### Adjusting the minimum direct gap of HfSi2GeO8 (Imm2) by pressure

We want to find the pressure at which the minimum direct gap of HfSi2GeO8 (Imm2) comes to 3.61 eV, to within 0.03 eV, and use r2SCAN calculations in VASP 6.6.1 for this purpose. The atomic positions and cell shapes had already been relaxed with PBEsol before the present calculations. It is worth keeping in mind that the runs are limited to a fixed set of settings, namely 0, 5, 10 and 20 GPa.

At 20 GPa, the starting point, the result is 3.98 eV.

Since the first run, made at the end of the range, gave a value that was too high, every setting that could lower it lies on the same side. We take 5 GPa next and find 3.59 eV.

With this value inside the tolerance, the search is complete after two runs.

An interpolation between the runs suggests that the value would be exactly 3.61 eV at about 5.77 GPa.